**Finding a crystal with a chosen volume per atom among crystals of space group Imma**

Question: which of 12 crystals of space group Imma reaches a volume per atom of 13.033 Å³, within 0.500 Å³? I answer it one calculation at a time, with PBEsol in the unnamed code.

The mean atomic mass of each candidate is already known:

\begin{tabular}{lr}
\hline
candidate & mean atomic mass (u) \\
\hline
CoIrMo & 116 \\
TiTaW & 138 \\
AlCuW & 91 \\
SrAg2 & 101 \\
Si2GeN4 & 26 \\
PtSnSe4 & 105 \\
PtSnTe4 & 137 \\
Sn3PbSeS3 & 92 \\
TiCoCu & 57 \\
LiBiTeO6 & 49 \\
PbZrO3 & 69 \\
PtSnS4 & 74 \\
\hline
\end{tabular}

I rely on a trend seen in earlier results for crystals of space group Imma: a higher mean atomic mass usually means a larger volume per atom.

The first calculation, for TiTaW, gives 16.639 Å³. The result is above the target, so the next pick has a lower mean atomic mass. That is CoIrMo, with 116 u, and it gives 13.422 Å³. This crystal fits, which ends the search.